This section finds the strain along [100] under uniaxial stress at which NbAlRu2 (P4/mmm) has a density of 8.919 g/cm³, within 0.009 g/cm³. The runs use MACE-MPA-0 in MACE 0.3.16. Values can be obtained at -1.2, 0, +1.2 and +2.4 %, but not in between.

The search starts at +2.4 %. This gives 8.858 g/cm³. So far the value is too low. It is known that stretching a crystal usually lowers its density. The search therefore moves to +1.2 %, which gives 8.900 g/cm³. This is closer, but still short of the target. The next run goes on to 0 %. It gives 8.945 g/cm³. No setting meets the target of 8.919 g/cm³. It lies between the results for 0 % and +1.2 %, which are neighbours. Both miss the tolerance. The nearest result is 8.900 g/cm³, from +1.2 %. Linear interpolation puts the target at about +0.7 %.